The question: at which share of S replaced by Se does the band gap of LaSO (Cmce) reach 1.38 eV, within 0.05 eV? We answer it with r2SCAN calculations in VASP 6.6.1. The structures used here come from an earlier relaxation with PBEsol. Runs are possible only at 0, 25, 50, 75 and 100 %.

The search begins at 100 %, where the value is 0.75 eV. As the first run was made at an end of the range and fell short, there is just one direction left to explore. Trying 75 % gives 0.93 eV. Not far enough yet. The next run goes on to 25 %. It gives 1.40 eV. This is within the tolerance. The search ends after three runs. To hit 1.38 eV exactly, the setting would be about 27.1 %. This is an interpolation between the runs.